This search looks for the thickness of a film with (110) faces at which the band gap of HgS (zinc blende) comes to 0.736 eV, within 0.020 eV. Each run uses PBEsol in GPAW. Only the values 6.3, 8.4, 10.4 and 12.5 Å can be sampled in the calculations.

The search begins at 6.3 Å, which gives 0.881 eV. Run one used the outermost setting, and the value came out too high. The remaining settings are all on one side. The search moved to 8.4 Å. This run gave 0.736 eV. This result lies close enough to the target of 0.736 eV. The search stops after two runs.